Searching crystals of space group P4mm for a chosen bulk modulus

Among 11 crystals of space group P4mm, one was sought with a bulk modulus of 77.74 GPa, within 8.00 GPa. The PET-OMAD-S calculations, run in UPET, took one candidate at a time.

For each candidate, the mean nearest-neighbour distance was known from previous calculations. These values are collected in the following table.

| candidate | mean nearest-neighbour distance (Å) |
|---|---|
| Ti2CuAu | 2.658 |
| Hf2Zn3Rh3 | 2.701 |
| Hf3TiC2N2 | 2.181 |
| Mg2ZnCuS4 | 2.458 |
| Na2Zn2SiSe | 2.674 |
| TiAlCu2 | 2.528 |
| BaScAg2Sb4 | 2.978 |
| Ti2Nb2CN3 | 2.109 |
| PbTiO3 | 1.995 |
| Y6GaPbBC | 2.625 |
| Hf3TiCN3 | 2.171 |

This rule held for crystals of space group P4mm in earlier results: those with a larger mean nearest-neighbour distance mostly had a lower bulk modulus. It shaped the order of the search. First came Hf3TiCN3, and its bulk modulus turned out to be 248.39 GPa. Too high, and the search moved to a larger mean nearest-neighbour distance, choosing Na2Zn2SiSe (2.674 Å), which gave 35.62 GPa. A straight line through the last two results put the target at a mean nearest-neighbour distance of about 2.574 Å. Of the remaining candidates, TiAlCu2 came nearest, with 2.528 Å, and it gave 127.14 GPa. According to a linear estimate, the target corresponded to a mean nearest-neighbour distance of about 2.607 Å. The best match left was Y6GaPbBC, at 2.625 Å, giving 71.02 GPa. That was close enough to 77.74 GPa, so this crystal was the one the search had been looking for. It took four runs.